For BaSrTi2O6 (Fm-3m), the aim is a density of 5.639 g/cm³ within 0.020 g/cm³, reached by varying the biaxial strain in the (110) plane. The runs use rigid-ion Morse in LAMMPS. Calculations are available only at the settings -2.4, -1.2, 0, +1.2 and +2.4 %.

A first calculation at +2.4 % yields 5.364 g/cm³. Physical reasoning fixes the next step. The present value is too low, and stretching a crystal usually lowers its density, so the search continues with +1.2 %, giving 5.458 g/cm³. A linear estimate from the last two results places the target near -1.1 %. The closest setting available, -1.2 %, yields 5.646 g/cm³. The result therefore matches the target of 5.639 g/cm³ within the tolerance, and no further runs are needed.